At which strain along [100] under uniaxial stress does ScTaO4 (Cmc2_1) attain a band gap of 3.576 eV, within a tolerance of 0.006 eV? Calculations with LDA in VASP 6.6.1 are used to answer this. The crystal structures used in these calculations had previously been relaxed with r2SCAN. Runs can be carried out at -1.2, 0, +1.2 and +2.4 % only.

Starting at 0 %, the value obtained is 3.514 eV.

Being below the target, this result calls for a second run to show the direction of change. At +2.4 %, the value is 3.573 eV. The deviation from 3.576 eV is within the tolerance. The search is therefore complete after two runs.